To find the strain along the line at right angles to a shortest lattice vector under uniaxial stress that gives ZrAsBr (single layer) a mean nearest-neighbour distance of 2.6558 Å (within 0.0004 Å), we ran a series of LDA calculations in VASP. Keep in mind that the calculations are available at -1.2, 0, +1.2 and +2.4 % and at no other settings.

A first calculation at +2.4 % returns 2.6568 Å. At this point the result is too high. It is known that stretching a crystal usually moves its atoms apart. Following that, the next run uses +1.2 %, and the value there is 2.6557 Å. With 2.6557 Å at +1.2 %, the value is close enough to 2.6558 Å, and the search ends.